Sr2TiNbO6 (P4/mmm): strain along [001] under uniaxial stress required for a given volume per atom

We look for the strain along [001] under uniaxial stress at which Sr2TiNbO6 (P4/mmm) has a volume per atom of 12.884 Å³, within 0.010 Å³. The runs use MACE-MPA-0 in MACE. The set of settings for which results can be obtained is limited to -1.6, -0.8, 0, +0.8 and +1.6 %.

First run: 0 %, result 12.991 Å³.

The last result is too high, and stretching a crystal usually gives it more volume. Accordingly, −0.8 % is tried next. It yields 12.936 Å³.

The linear estimate from the last two runs is about −1.56 %. The next run is at the nearest setting, −1.6 %, and gives 12.882 Å³.

The deviation from the target 12.884 Å³ is within the tolerance. The search ends here.